Our target is a density of 4.305 g/cm³ for SiO2 (rutile), within 0.007 g/cm³, and the setting to vary is the strain along [110] under uniaxial stress. Each run is a PET-MAD-S 1.6 calculation in UPET 0.3.1. Any answer has to come from a short list, since runs are available at -2, -1, 0, +1 and +2 % and nowhere in between.

At 0 %, the starting point, the result is 4.268 g/cm³. At this point the value is too low. It is well established that stretching a crystal usually lowers its density, so -1 % is the sensible next step. It gives 4.303 g/cm³. That is within the tolerance, so the search stops here.